# Choosing the biaxial strain in the (001) plane for a target mean nearest-neighbour distance in ZnS (zinc blende)

We want to know at what biaxial strain in the (001) plane the mean nearest-neighbour distance of ZnS (zinc blende) comes to 2.337 Å, give or take 0.001 Å. To find out, we run Stillinger-Weber in LAMMPS 22 Jul 2025. The settings we are able to run are -0.8, 0, +0.8 and +1.6 %, and no others.

The first setting is 0 %, which gives 2.341 Å.

A value that is too high has to be corrected, and because stretching a crystal usually moves its atoms apart, the correction means going to -0.8 %. That run gives 2.337 Å.

That is close enough to 2.337 Å, and the search ends after two runs.